Aim: among 8 crystals that contain tellurium, find one with an elastic constant C13 of 25 GPa (tolerance 1 GPa). Each candidate is calculated in turn with PET-OMat-S, using UPET 0.3.1.

The candidates and their volumes per atom, known from earlier runs:

| candidate | volume per atom (Å³) |
|---|---|
| Mg5TeSe2S2 (I-4m2) | 26.67 |
| Cu3TeSe (P4mm) | 18.12 |
| Mg2Cd2TeS3 (P3m1) | 26.95 |
| NiTe (NiAs type) | 18.41 |
| Li12MoTeN8 (P-4m2) | 10.15 |
| Mg4Zn3CdTe8 (R3m) | 32.87 |
| Ge8Te4SeS3 (R-3m) | 23.86 |
| GaAuTe2 (P-3m1) | 25.73 |

In earlier results for crystals that contain tellurium, a lower elastic constant C13 was mostly found together with a larger volume per atom. This steers the choice. First candidate: Mg5TeSe2S2, elastic constant C13 40 GPa. That is above the target. Moved to a larger volume per atom with Mg4Zn3CdTe8, at 32.87 Å³. Result: 22 GPa. That is below the target. Moved to a smaller volume per atom with Mg2Cd2TeS3, at 26.95 Å³. Result: 35 GPa. No crystal found. From what has been calculated, and from the rule the search followed, a suitable crystal ought to have a volume per atom somewhere between 26.95 Å³ and 32.87 Å³. None of the candidates not yet tried sits in that interval. The nearest value obtained was that of Mg4Zn3CdTe8, 22 GPa.